**Pressure and the net spin moment per atom of FeNi2Ir (Pmm2)**

The aim is to find the pressure for which FeNi2Ir (Pmm2) has a net spin moment per atom of 0.98 μB, to within 0.01 μB. Calculations with PW91, carried out in VASP 6.6.1, serve this purpose. The calculations rest on crystal structures obtained beforehand by relaxation with PBE. Calculations can be performed only at the following settings: 0, 3, 6 and 12 GPa.

At 0 GPa, the first run produces a value of 1.00 μB. At the limit of the range the value obtained was higher than required. The search therefore moves inward to 3 GPa, for which the calculation gives 0.98 μB. The target is thereby reached within the tolerance, and the search closes after two runs.